We search 10 silicon vacancies for one with a defect formation energy of 2.428 eV, give or take 0.100 eV, running MACE-MPA-0 in MACE for one candidate at a time.

Earlier calculations supply the outward shift of the neighbours of the candidates. They appear in the following table.

```
candidate    crystal structure                                                                               defect  mean outward shift of neighbours (Å)
Ta3Ni2Si                 Fd-3m                                                         Si vacancy, cell of 23 atoms                                   0.0
Si3SnO8                   Cmmm                                           Si vacancy (site 2 of 2), cell of 23 atoms                                   0.1
Si6Ge5Sn                  P3m1                                           Si vacancy (site 4 of 6), cell of 35 atoms                                  -0.5
Ni2Pt2Si3Ge                 Pm                           Si vacancy (next to 2 Ni, 4 Pt and 2 Si), cell of 31 atoms                                   0.0
Si                        Cmcm                                           Si vacancy (site 1 of 3), cell of 35 atoms                                  -0.2
Si3Sn2                     R3m                                           Si vacancy (site 6 of 6), cell of 29 atoms                                  -0.4
CoNiSi2                 Pmn2_1  Si vacancy (site 2 of 2), −1.5% biaxial strain in the (100) plane, cell of 31 atoms                                   0.0
MoSi2                   I4/mmm                                                         Si vacancy, cell of 26 atoms                                   0.0
SiGe2Sn                  P-4m2                                                         Si vacancy, cell of 31 atoms                                  -0.3
Si5Ge2C                   Pmm2                                           Si vacancy (site 2 of 3), cell of 31 atoms                                  -0.3
```

Among silicon vacancies, a larger outward shift of the neighbours mostly goes with a higher defect formation energy, according to earlier results. The search uses this to pick candidates.

1. The Si vacancy in Si5Ge2C goes first, with a defect formation energy of 1.153 eV.
2. We need a higher value and turn to the Si vacancy in Si, with a larger outward shift of the neighbours of -0.2 Å. It returns 2.474 eV.

That settles it. This crystal is the one sought, found after two runs.